**Tuning the volume per atom of CoCu2AuSn4 (P3m1) through the strain along [11-20] under uniaxial stress**

At which strain along [11-20] under uniaxial stress does the volume per atom of CoCu2AuSn4 (P3m1) come to 19.57 Å³, within 0.01 Å³? Calculations with PET-OMat-S in UPET answer this. The data set covers -3, -2, -1 and 0 % and no intermediate settings.

A first calculation at 0 % yields 19.65 Å³. So far the result is too high, and stretching a crystal usually gives it more volume. This points to -1 % as the next setting. It gives 19.61 Å³.

Following a straight line through the last two points, the target should be reached near -2.0 %. At -2 %, the closest available setting, the result is 19.57 Å³. This is within the tolerance, so the search ends here.